What share of Cs replaced by Rb gives CsBaI3 (Pnma) the formation energy we want?

We want the share of Cs replaced by Rb at which CsBaI3 (Pnma) has a formation energy of -1.8921 eV/atom, to within 0.0010 eV/atom, and we find it with PBEsol calculations in VASP 6.6.1. The choice is limited to the settings that can actually be calculated, namely 25, 50, 75 and 100 %.

A first calculation at 25 % yields -1.8961 eV/atom. The opening run sat at one end of the range of settings, and its value was too low. With only one direction left to explore, we move to 75 %, which produces -1.8818 eV/atom. A straight line through the last two runs reaches the target at about 39 %. The nearest available setting is 50 %, which gives -1.8888 eV/atom. The target of -1.8921 eV/atom turns out to lie in a gap between two neighbouring settings, 25 % and 50 %. Neither result is within the tolerance, so no setting qualifies. The closer one is 50 %, with -1.8888 eV/atom, and a straight-line estimate between them places the target at about 39 %.

The table below lists every run described above, in the order in which they were made.

```
share replaced (%)  formation energy (eV/atom)
25                                     -1.8961
75                                     -1.8818
50                                     -1.8888
```